Target minimum direct gap within crystals of space group Cm

Target: a minimum direct gap of 1.21 eV, within 0.03 eV, among 9 crystals of space group Cm. Candidates are run one by one with rev-vdW-DF2 in VASP. Candidates and their volume per atom, known from earlier calculations:

| candidate | volume per atom (Å³) |
|---|---|
| ZnSn3O4 | 16.6 |
| WMoSe4 | 20.6 |
| WMoS4 | 17.9 |
| In2SeS | 25.3 |
| AlIn7Te8 | 35.7 |
| WMoTe4 | 25.6 |
| MoTeN3F3 | 22.1 |
| ScB5N6 | 8.3 |
| HgPbSe2 | 28.9 |

Among crystals of space group Cm, a larger volume per atom has mostly gone with a smaller minimum direct gap in earlier results, and the choice follows this. For HgPbSe2, the first candidate, the result is 0.76 eV. That is too low, so a crystal with a smaller volume per atom is next: In2SeS, at 25.3 Å³. It gives 1.22 eV. That matches the target of 1.21 eV, so this is the crystal sought. The search ends after two runs.